## Selecting among crystals of space group P3m1 that contain sulfur by effective hole mass

This search covered 11 crystals of space group P3m1 that contain sulfur and sought an effective hole mass of 0.49 mₑ, within 0.02 mₑ. Each candidate was calculated individually with PBE using CP2K.

The following table lists the candidates together with their minimum direct gap, taken from earlier calculations.

| candidate | minimum direct gap (eV) |
|---|---|
| Pb3SeS2 | 1.268 |
| CaHfS3 | 1.446 |
| BaHfS3 | 1.703 |
| Zn3Cd3Se2S4 | 0.665 |
| Zn5SnSe3S3 | 0.980 |
| Zn2Cd2SeS3 | 1.109 |
| Zn5CdSe3S3 | 1.104 |
| SrHfS3 | 1.590 |
| Zn3Pb5SeS7 | 1.183 |
| CaTiSO2 | 1.923 |
| Mg6TeSe4S | 1.332 |

Earlier results for crystals of space group P3m1 that contain sulfur showed that those with a larger minimum direct gap mostly had a larger effective hole mass. This trend guided the choice of candidates. First, 0.65 mₑ was obtained for CaHfS3. The value lay above the target, and the search moved to a smaller minimum direct gap. The candidate Pb3SeS2, with a minimum direct gap of 1.268 eV, gave 0.59 mₑ. The last two results, joined by a straight line, pointed to a minimum direct gap of about 0.971 eV. Among those left, Zn5SnSe3S3 was closest at 0.980 eV, and it gave 0.48 mₑ. This crystal was accordingly the one sought, and no further candidates were examined after three runs.